### Finding a crystal with a wanted maximum zone-centre phonon frequency without LO shift among crystals that contain zinc

A maximum zone-centre phonon frequency without LO shift of 880 cm⁻¹, within 20 cm⁻¹, is wanted from one of 9 crystals that contain zinc. Calculations with MACE-MPA-0 in MACE 0.3.16 test the candidates one after another.

Earlier calculations give the volume per atom of each candidate:

| candidate | structure | volume per atom (Å³) |
|---|---|---|
| ZnAl2O4 | I4/mmm | 11.05 |
| Mg4ZnS5 | I4/m | 17.51 |
| Zn5PbSe3S3 | P3m1 | 24.17 |
| MgZn2CdSe4 | Cm | 26.18 |
| Zn4SiGeO8 | I-4 | 12.24 |
| ZnAlAu | half-Heusler | 18.71 |
| ZnFe2B2 | Cmmm | 9.12 |
| Ca8ZnCdO10 | R-3m | 13.62 |
| ZnCd2Se2S | I-4m2 | 26.65 |

Earlier results for crystals that contain zinc link the two properties: a larger volume per atom usually means a lower maximum zone-centre phonon frequency without LO shift. We use this to choose.

ZnAlAu is tried first. Its maximum zone-centre phonon frequency without LO shift is 218 cm⁻¹. The result falls short of the target, so a smaller volume per atom is needed. ZnFe2B2 has 9.12 Å³ and gives 872 cm⁻¹. That matches the target of 880 cm⁻¹. The search ends here.